### Finding a crystal with a set effective hole mass among crystals that contain indium

Among 14 crystals that contain indium, one with an effective hole mass of 1.24 mₑ is sought. The tolerance is 0.04 mₑ. Calculations use rev-vdW-DF2 in VASP 6.6.1 and cover one candidate per run. The following table gives the minimum direct gap of the candidates. These values come from earlier calculations.

| candidate | minimum direct gap (eV) |
|---|---|
| AlGa4InN6 (P3m1) | 0.86 |
| Mg2In2Te2Se3 (P-3m1) | 1.13 |
| In6TeSe2S3 (Cm) | 0.32 |
| Ga5In3Se6S2 (P3m1) | 0.56 |
| InB2N3 (P6_3/mcm) | 2.32 |
| In2IBr (Amm2) | 1.21 |
| Mg2In2Te2S3 (P-3m1) | 1.26 |
| InGe2SbS5 (P3m1) | 0.70 |
| ScInAsCl (R3m) | 1.51 |
| Ga3InSe4 (Cm) | 0.43 |
| GaInBN3 (Cmcm) | 0.71 |
| AlIn2Se3 (P1) | 0.69 |
| Ga4In4Se7S (Pm) | 0.37 |
| InBN2 (Pmmn) | 0.56 |

Earlier results cover crystals that contain indium. Within this group, the effective hole mass is mostly larger when the minimum direct gap is larger. This trend guides the next choice.

Run 1: In6TeSe2S3. Result: 0.12 mₑ. The result falls short. The search moves to a larger minimum direct gap. The candidate is ScInAsCl, at 1.51 eV. The result is 1.20 mₑ. This is the crystal looked for. The search concludes.